Which of 10 crystals of space group R-3m that contain tellurium has a maximum zone-centre phonon frequency without LO shift of 144 cm⁻¹, within 3 cm⁻¹? To answer this, candidates are calculated one after another with PET-OMat-S+D3(BJ) in UPET. Earlier calculations provide the volume per atom of each candidate, as listed below.

| candidate | volume per atom (Å³) |
|---|---|
| As2Te2S | 24.80 |
| As2Te2Se | 25.73 |
| CsPt2Te3 | 32.07 |
| Sb2Te2Se | 30.03 |
| Sb2Te3 | 31.93 |
| Bi2Te3 | 33.85 |
| Bi2TeS2 | 28.02 |
| Sb2TeSe2 | 28.19 |
| Sb4Te5Se | 30.59 |
| MnBi2Te2Se2 | 28.36 |

The choice was guided by earlier results for crystals of space group R-3m that contain tellurium, among which those with a larger volume per atom mostly have a lower maximum zone-centre phonon frequency without LO shift.

The first calculation, for As2Te2S, gives 249 cm⁻¹.

The value lies above the target. The next candidate, Bi2Te3, has a larger volume per atom of 33.85 Å³ and gives 145 cm⁻¹.

The search stopped here, since this crystal gives the required value within the tolerance.